We search for the biaxial strain in the (001) plane that brings the band gap of K2PtBr6 (P4/mnc) to 2.271 eV, within 0.006 eV, using HSE06@PBE calculations in GPAW. The underlying structures come from a prior relaxation with PBEsol. Only the settings 0, +0.75, +1.5 and +2.25 % are accessible to the calculations.

A first run at 0 % gives 2.385 eV.

With the value of the first run too high at the extreme setting, the search can proceed in one direction only. It continues with +0.75 %, giving 2.346 eV.

A linear estimate from the last two runs gives about +2.19 %. The closest setting available is +2.25 %, which yields 2.267 eV.

This is within tolerance of the target, 2.271 eV, and the search ends after three runs.

The runs described above are collected below in the order performed.

```
strain (%)  band gap (eV)
0                   2.385
0.75                2.346
2.25                2.267
```